Among 14 crystals of space group Cm, is there one whose minimum direct gap comes to 1.892 eV, within 0.080 eV? The minimum direct gap of each candidate is worked out in turn, using PBE0@PBE in GPAW. Each structure had first been relaxed with PBE, a separate method from that used for the calculations themselves.

What we do know beforehand is the mean atomic mass of every candidate, as follows.

```
candidate   mean atomic mass (u)
ZnCdSn2O6                     51
Na2Bi2TeS3                    86
Cd4SeS3                       78
CaZn5O6                       39
AlGaInAs3                     73
ZnCd2HgSe4                   101
MgPb4Se2S3                   111
MgCd2HgTe4                   120
Zn4Se3S                       66
HfSi5Ge6                      63
YGa4InN6                      47
Ga5InP6                       54
Ga3AlN4                       37
MgBeCd2Te4                    96
```

The choice is guided by what earlier results show for crystals of space group Cm: those with a higher mean atomic mass mostly have a smaller minimum direct gap.

First up is YGa4InN6: its minimum direct gap comes out at 3.090 eV.

To bring the value down, the next choice has a higher mean atomic mass: Na2Bi2TeS3, at 86 u, giving 2.552 eV.

That is too high, so the next candidate should have a higher mean atomic mass: MgPb4Se2S3, with 111 u. It gives 2.121 eV.

The last result is too high. Going to a higher mean atomic mass means MgCd2HgTe4, with 120 u, and its result is 1.933 eV.

At 1.933 eV, MgCd2HgTe4 is close enough to 1.892 eV, so the search ends after four runs.